**Search for a target band gap among crystals with the fluorite structure**

This record addresses the following question: which of 8 crystals with the fluorite structure has a band gap of 7.56 eV, within 0.20 eV? The band gap is calculated for one candidate at a time with G0W0@PBE in ABINIT. All calculations start from structures previously relaxed with PBE.

The mean atomic mass of each candidate is already known and is listed below.

| candidate | mean atomic mass (u) |
|---|---|
| BaCl2 | 69.4 |
| SrCl2 | 52.8 |
| MgF2 | 20.8 |
| CaF2 | 26.0 |
| SrF2 | 41.9 |
| ZnF2 | 34.5 |
| HfO2 | 70.2 |
| BaF2 | 58.4 |

For crystals with the fluorite structure, earlier results indicate that mean atomic mass and band gap mostly move in opposite directions. Candidates with a higher mean atomic mass are therefore expected to have a smaller band gap. The search starts with MgF2, which gives 10.08 eV. As the result exceeds the target, the next candidate should have a higher mean atomic mass. SrF2, with 41.9 u, yields 9.99 eV. To bring the result down, a crystal with a higher mean atomic mass is chosen, namely BaCl2 at 69.4 u, and it yields 7.71 eV. The result is close enough to 7.56 eV, so this is the crystal that was looked for. The search took three runs.